Which of 15 oxygen-doped crystals that contain nitrogen has a change in volume per atom of 6.61 %, to within 0.05 %? We calculate the change in volume per atom for one candidate at a time, using r2SCAN in VASP 6.6.1.

From earlier calculations we have the distance to the site's neighbours for each candidate. These values are shown below.

```
candidate,crystal structure,defect,mean distance to neighbours (Å)
TiTaCN,R3m,"O-doped, cell of 28 atoms",2.3074
Zr2HfTi2N5,Cm,"O-doped, cell of 30 atoms",2.3251
Al3Ga3PN5,P3m1,"O-doped, cell of 36 atoms",2.0343
HfTi3N2,Amm2,"O-doped, cell of 24 atoms",2.1196
GaAl3N4,Pm,"O-doped, cell of 32 atoms",1.9798
Al3P2N,P3m1,"O-doped, cell of 24 atoms",1.7347
NbN,NiAs type,"O-doped, cell of 36 atoms",2.2738
CrMo3CN3,P3m1,"O-doped, cell of 32 atoms",2.2340
Hf2CN,P4/mmm,"O-doped, cell of 32 atoms",2.3584
Sc3Ga2InN6,Cm,"O-doped, cell of 24 atoms",2.2801
ZrHf3C2N2,I4/mmm,"O-doped, cell of 32 atoms",2.3654
Al5InN6,P3m1,"O-doped, cell of 48 atoms",1.9790
Ca2AuN,Cmcm,"O-doped, cell of 32 atoms",2.4540
W4MoN5,P-6m2,"O-doped, cell of 40 atoms",2.3096
InAlN2,P3m1,"O-doped, cell of 36 atoms",2.1130
```

Earlier results for oxygen-doped crystals that contain nitrogen show that distance to the site's neighbours and change in volume per atom mostly move in opposite directions, so that a larger distance to the site's neighbours tends to go with a smaller value of change in volume per atom. We use this to guide the choice among the candidates. The search opens with O-doped Al5InN6, whose change in volume per atom is 0.50 %. This is too low, so we turn to a crystal with a smaller distance to the site's neighbours: O-doped Al3P2N, whose distance to the site's neighbours is 1.7347 Å. It gives 6.63 %. The result meets the condition, so this is the crystal sought, found after two runs.